**Which strain along [001] under uniaxial stress gives GaInN2 (P-4m2) the band gap I want**

I wanted the strain along [001] under uniaxial stress at which GaInN2 (P-4m2) has a band gap of 1.189 eV, to within 0.008 eV. To find it, I ran HSE06@PBE in GPAW 26.7.0. The crystal structures were relaxed with PBEsol before these calculations. Runs are possible at 0, +1.5, +3 and +4.5 % and at no other settings.

At +3 % the result is 1.246 eV. The result is too high. I made a second run at 0 % to find the direction, and it gives 1.347 eV. By a straight line through the two latest results the target lies at about +4.7 %. At +4.5 %, the closest available, I get 1.187 eV. That is close enough to 1.189 eV, so I ended the search here.